**Crystals that contain dysprosium: locating a crystal by its maximum atomic spin moment**

Target: maximum atomic spin moment equal to 4.90 μB within 0.01 μB, among 12 crystals that contain dysprosium. Method PBE, code VASP 6.6.1, one candidate per run. Each candidate already has a calculated density of states near the Fermi level from earlier work. These are the values:

```
candidate   structure  DOS within 0.2 eV of the Fermi level (states/eV per atom)
DyFe2Ge2       I4/mmm                                                       1.76
DyBi        CsCl type                                                       4.57
SrDyMgSbO6      F-43m                                                       0.61
DyGa2          P6/mmm                                                       3.65
SrDyPbSbO6      F-43m                                                       0.66
SrDyCdSbO6      F-43m                                                       0.55
BaSrDyNbO6      F-43m                                                       0.75
KDyS2            R-3m                                                       1.20
DyZn        CsCl type                                                       4.83
DyBi        rock salt                                                       3.72
Dy2TeO2        I4/mmm                                                       2.60
DyAgS2           R-3m                                                       1.20
```

For crystals that contain dysprosium, previous results show a trend: higher density of states near the Fermi level, mostly smaller maximum atomic spin moment. The choice of candidates follows it. Dy2TeO2 first: 4.74 μB. Too low, so next a crystal with a lower density of states near the Fermi level: BaSrDyNbO6 (0.75 states/eV per atom), which gives 4.82 μB. That is below target. Next is SrDyCdSbO6, with a lower density of states near the Fermi level of 0.55 states/eV per atom. Result: 4.95 μB. Since the value is too high, a higher density of states near the Fermi level is needed. SrDyPbSbO6, with 0.66 states/eV per atom, gives 4.82 μB. Too low. Moving to a lower density of states near the Fermi level, I ran SrDyMgSbO6 (density of states near the Fermi level 0.61 states/eV per atom) and got 4.90 μB. That is close enough to 4.90 μB to be within the tolerance, so this crystal is the one sought.